The target is a mean nearest-neighbour distance of 2.8489 Å for YMgAg (P-62m). A deviation of up to 0.0020 Å is acceptable. We change the share of Ag replaced by Au and calculate with PBEsol in the unnamed code. Keep in mind that only a few settings are available. They are 0, 33.3, 66.7 and 100 %.

The first run is at 33.3 %. It gives 2.8660 Å.

The target is lower than this. With only one run, the direction is unknown. So we also calculate at 66.7 %, which yields 2.8566 Å.

Let us use a straight line through the last two results. It suggests about 94 %. The closest setting we can run is 100 %. The result there is 2.8481 Å.

This is within the tolerance. So the search stops here.